The workflow varies the biaxial strain in the (001) plane for Al2InN3 (Cmc2_1). It stops when the calculated minimum direct gap is within 0.020 eV of 1.904 eV. All runs use PBE in VASP. Runs are possible only at the following settings: -2, -1, 0, +1 and +2 %.

The first run is at 0 %. It gives 2.161 eV. The first value exceeds the target. To find the direction, a second run is made at +2 %. Its result is 1.901 eV. The target of 1.904 eV is reached within the tolerance. The search stops after two runs.